# The mean nearest-neighbour distance of GaInSbP (P3m1) as a function of biaxial strain in the (0001) plane: work so far

For GaInSbP (P3m1), the task is to tune the biaxial strain in the (0001) plane until the mean nearest-neighbour distance is 2.577 Å, within 0.002 Å. Each setting is calculated with PET-MAD-S 1.6 in UPET. The setup allows runs at -2, -1, 0, +1 and +2 % only, and nothing in between.

The search begins at 0 %, with a result of 2.564 Å.

Our current value was too low. Physics helps here: stretching a crystal usually moves its atoms apart. That fixes the side of the next setting, +2 %, and the run there gave 2.583 Å.

The last two runs define a straight line that crosses the target at about +1.4 %. At +1 %, the closest setting we can use, the result is 2.576 Å.

This result is inside the tolerance, so the search is complete.